This search targets an ionisation energy of 3.0 eV, within 0.1 eV, among 11 films that contain zinc. Each candidate is calculated separately with HSE06 in VASP. All structures had been relaxed with PBE prior to these calculations.

For each candidate, the band gap is known from earlier calculations and is listed below.

| candidate | crystal structure | film | band gap (eV) |
|---|---|---|---|
| ZnBeO2(11-20) | P3m1 | 5.9 Å | 4.231 |
| Mg5Zn2O7(110) | – | 10 Å, Zn at the surface | 2.649 |
| Mg2ZnO3(001) | Immm | 9.1 Å | 2.756 |
| K4ZnP2(11-20) | R-3m | 11.3 Å | 1.101 |
| Zn2SeS(11-20) | R3m | 5.9 Å | 3.212 |
| ZnHg2Te3(010) | Imm2 | 13.7 Å | 1.188 |
| ZnHgSeS(11-20) | P3m1 | 6.2 Å | 2.511 |
| ZnSe2(110) | Pa-3 | 4.5 Å | 2.024 |
| Zn3TeSe2(110) | – | 12 Å, Te at the surface | 2.269 |
| ZnCdTe2(11-20) | P3m1 | 4.5 Å | 3.195 |
| Mg2ZnCdO4(010) | Cm | 6.7 Å | 3.213 |

Among films that contain zinc, previous calculations indicate that those with a larger band gap tend to have a higher ionisation energy. The search uses this trend.

The search begins with ZnBeO2(11-20). Its calculated ionisation energy is 7.3 eV. The value is too high. Next comes K4ZnP2(11-20), with a smaller band gap of 1.101 eV, giving 3.0 eV. No further candidates need to be examined, since this crystal meets the tolerance.